## Search over biaxial strain in the (0001) plane for a target band gap of WMoS4 (P-6m2)

Using ABINIT 10.8.3 with G0W0@LDA, I looked for the biaxial strain in the (0001) plane at which the band gap of WMoS4 (P-6m2) came to 0.90 eV, allowing a deviation of 0.02 eV. The geometries came from an earlier relaxation with PBE+D3(BJ). The set of settings open to calculation was -3, -1.5, 0, +1.5 and +3 %, and nothing else.

I started at 0 %, which gave 1.28 eV. This was too high. With only one result I could not tell which way to move, so the second run was at -3 %, giving 1.36 eV. That moved away from the target, so I went to the other side, to +1.5 %, which gave 1.17 eV. The step was in the right direction but too small. Going further to +3 % gave 0.89 eV. With that run inside the tolerance, the search was complete after four runs. Interpolating between the runs, exactly 0.90 eV would have been reached at about +2.95 %.